Question: at which shear strain between [100] and [001] does the mean nearest-neighbour distance of TaWMo2Se8 (Pmm2) reach 2.536 Å, within 0.001 Å? Calculations with PBE+D3(BJ) in VASP answer it. The calculations can be done at 0, +1.12, +2.25 and +3.38 % and at no other setting.

First run: +1.12 %, giving 2.539 Å. Too high. A single run cannot tell which way to go. The next run is at 0 %: 2.541 Å. The step went the wrong way. At +3.38 %, on the opposite side, the value is 2.532 Å. The last two runs define a straight line. It hits the target near +1.9 %. The run at +2.25 %, the nearest setting, gives 2.536 Å. That meets the tolerance, and the search stops after four runs.

Below is every run from the text above, in the order of calculation.

| strain (%) | mean nearest-neighbour distance (Å) |
|---|---|
| 1.12 | 2.539 |
| 0 | 2.541 |
| 3.38 | 2.532 |
| 2.25 | 2.536 |